# Matching a target maximum instantaneous d-shell moment within a set of crystals of the NiAs type

Among 16 crystals of the NiAs type, one with a maximum instantaneous d-shell moment of 1.96 μB, within 0.05 μB, is to be found. Candidates are calculated one at a time with PBEsol+DMFT in w2dynamics 1.1.5 on the bands of Quantum ESPRESSO 7.5. Structures were relaxed beforehand with r2SCAN, not with the method used here. The calculations assume a paramagnet at 600 K. Values of maximum lasting d-shell moment from earlier calculations are given for each candidate in the table below.

\begin{tabular}{lr}
\hline
candidate & max. lasting moment of a d shell (μB) \\
\hline
CoS & 0.28 \\
NbSe & 0.16 \\
NiSn & 0.04 \\
TiSn & 0.13 \\
PdTe & 0.03 \\
CoSi & 0.09 \\
CoSn & 0.26 \\
PdSn & 0.02 \\
CrP & 0.26 \\
TiSi & 0.12 \\
TiS & 0.20 \\
TiN & 0.09 \\
VS & 0.48 \\
PdPb & 0.02 \\
TiGe & 0.08 \\
RhSn & 0.00 \\
\hline
\end{tabular}

Earlier results for crystals of the NiAs type show that those with a larger maximum lasting d-shell moment mostly have a larger maximum instantaneous d-shell moment. This was used to guide the choice.

1. The search starts with NbSe, for which a maximum instantaneous d-shell moment of 1.73 μB is obtained.
2. The value lies below the target. A larger maximum lasting d-shell moment is therefore sought, and CoSn, at 0.26 μB, gives 1.39 μB.
3. The result for CoSn moved away from the target, against the rule of thumb. So the maximum lasting d-shell moment is not all that counts. The search continues. To bring the result up, VS is calculated next, with a larger maximum lasting d-shell moment of 0.48 μB. It gives 1.97 μB.

This crystal matches the target, so the search is stopped. Total: three runs.